This search went through 12 crystals of three elements to find one with a volume per atom of 16.49 Å³, within 0.60 Å³, with the volume per atom obtained for each candidate in turn from r2SCAN+rVV10 calculations in VASP 6.6.1. The mean atomic mass of each candidate was already known and is listed below.

| candidate | structure | mean atomic mass (u) |
|---|---|---|
| ZrTiGe | P4/nmm | 70.57 |
| Li2GaRh | F-43m | 46.63 |
| In2Pb2Se5 | P-3m1 | 115.43 |
| ZrMoTe4 | P-6m2 | 116.26 |
| BaMgIn3 | I-4m2 | 101.22 |
| PdMoS4 | Imma | 55.10 |
| NbWSi4 | P4/mmm | 64.85 |
| SnPbF4 | C222_1 | 66.98 |
| HfSiS | P4/nmm | 79.55 |
| InB2P3 | Fmm2 | 38.23 |
| MoSnS4 | P-6m2 | 57.15 |
| Ti2Te2C | I4/mmm | 72.59 |

For crystals of three elements, earlier results had shown that the mean atomic mass and the volume per atom mostly rose together, with a higher mean atomic mass giving a larger volume per atom. We relied on this when choosing.

1. We started with ZrTiGe, which gave 18.38 Å³.
2. Because the last result was too high, NbWSi4, with a lower mean atomic mass of 64.85 u, was calculated next and gave 13.95 Å³.
3. From the last two results, a linear estimate pointed to a mean atomic mass of about 68.13 u. Among the remaining candidates, SnPbF4 was closest, with 66.98 u, and its result was 16.94 Å³.

This was the crystal we had been looking for, and the search ended there.